The aim is to determine at which share of S replaced by O the lattice parameter b of CrSBr (single layer) reaches 4.5809 Å, within 0.0400 Å. This is addressed with calculations at the LDA level in SIESTA. Calculations are available only at 0, 25, 50, 75 and 100 %.

The first run, at 25 %, gives 4.4356 Å. The value is too low, and one run alone does not indicate the direction of change. A second run at 50 % is therefore made, giving 4.3426 Å. The last step moved the value away from the target. The next run is therefore made on the other side, at 0 %, and gives 4.6088 Å. This satisfies the tolerance. The search therefore ends, having required three runs in total.